# Band gap as a selection criterion for crystals of space group R-3m

From a set of 13 crystals of space group R-3m, a crystal with a band gap of 2.21 eV is sought, with a tolerance of 0.07 eV. The band gap is computed for one candidate at a time using LDA in Elk 10.4.9. All calculations were performed on structures that had been relaxed beforehand with PBEsol.

The mean atomic mass is already known for each candidate and is listed in the following table.

```
candidate  mean atomic mass (u)
LiSbSe2                      72
LaPd2Si                      95
ScInN2                       47
SiGe                         50
Sb                          122
Mg2SeS                       40
LiSbTe2                      96
Pb2SeS                      131
GaAlN2                       31
Nb7Co6                       77
LaPt2Si                     139
LaNi2Si                      71
CoAgO2                       50
```

Previous calculations on crystals of space group R-3m show a tendency for the band gap to be smaller when the mean atomic mass is higher. This tendency informs the choice of the next candidate.

The first candidate is LaPt2Si, whose band gap comes out as 0.00 eV. This is too low, so a crystal with a lower mean atomic mass is chosen next: Mg2SeS, with a mean atomic mass of 40 u. It gives 1.82 eV. The value lies below the target. The search therefore moves to GaAlN2, whose mean atomic mass of 31 u is lower, and obtains 2.20 eV. This is the crystal that was sought, and the search concludes here.